Here we want to know what biaxial strain in the plane normal to [001] brings the pressure of SnO2 (rutile) to 4.87 GPa, within a tolerance of 0.30 GPa. Each step is a calculation with PBEsol using the unnamed plane-wave code. You cannot pick any value you like here. Runs are possible at -3, -2.4, -1.8, -1.2 and -0.6 %, and at no other settings.

Starting at -1.2 %, the result is 2.41 GPa. So far the value is too low. Since stretching a crystal lowers the pressure in it, the next setting should lie on the side this points to, so we try -1.8 %. It gives 3.68 GPa. Next, we draw a straight line through the last two points. It meets the target near -2.36 %, so we run at -2.4 %, the closest setting, and get 4.98 GPa. That is within the tolerance of the target, so the search is finished.